The aim is to find the share of Pb replaced by Sn at which the lattice parameter a of PbS (rock salt) reaches 5.921 Å, to within 0.006 Å. The lattice parameter a is calculated with SevenNet-0 in SevenNet. Calculations are available only at the following settings: 0, 25, 50 and 75 %.

The first setting tried is 75 %, and the value there is 5.885 Å. The first run was made at a setting at one end of the range, and its value was too low, so only settings on one side remain. The next run therefore uses 50 %, which gives 5.922 Å. The result agrees with the target of 5.921 Å within the tolerance, so the search stops here.